## Candidate crystals of space group R3m that contain phosphorus for a prescribed elastic constant C12

We seek a crystal with an elastic constant C12 of 45.4 GPa, within 2.0 GPa, among 10 crystals of space group R3m that contain phosphorus. Each candidate is calculated in turn with LDA, using SIESTA. Earlier calculations give the volume per atom of each candidate. The values are listed below.

| candidate | volume per atom (Å³) |
|---|---|
| GaInP2 | 22.44 |
| SnPbP2 | 29.84 |
| In2AsP | 26.44 |
| Al2AsP | 21.43 |
| AlSbP2 | 24.85 |
| Al2PN | 14.71 |
| Zn2PBr | 22.17 |
| Mg2PBr | 26.41 |
| InBPN | 13.59 |
| B2PN | 8.60 |

Earlier work on crystals of space group R3m that contain phosphorus links the volume per atom to the elastic constant C12 inversely. Where the volume per atom is larger, the elastic constant C12 mostly falls. This guides the selection.

The search starts with InBPN, which gives 72.2 GPa. The result is above the target. Moving to a larger volume per atom leads to GaInP2, whose volume per atom is 22.44 Å³. The calculation gives 46.4 GPa. With this result the sought crystal is found. The search is complete.